Using LAMMPS with Stillinger-Weber, we change the share of S replaced by Se for ZnS (zinc blende) until its density lies within 0.06 g/cm³ of 4.39 g/cm³. No setting other than 0, 25, 50, 75 and 100 % can be run.

We start at 0 % and obtain 4.10 g/cm³. With the starting setting at one end of the range giving too low a value, all remaining candidates lie on one side. Running 25 % gives 4.36 g/cm³. The result is close enough to 4.39 g/cm³, and the search ends here.